The question addressed here is which strain along [11-20] under uniaxial stress brings the uniaxial stress of CaCN2 (R-3m) to 1.83 GPa, to within 0.20 GPa, and it is answered by a series of PET-OMat-S calculations with UPET. Runs are available at -2.4, -1.2, +1.2 and +2.4 % and at no other setting.

A first calculation at −2.4 % gives a value of −1.90 GPa. As the current result is too low and more stretching needs more tensile stress, the search continues on the side this indicates, with +1.2 %. That run gives 0.91 GPa. Fitting a straight line to the last two results suggests a setting of about +2.4 %. The run at +2.4 %, which is closest to this estimate, gives 1.80 GPa. Since this falls inside the tolerance, the search ends, after three runs in total.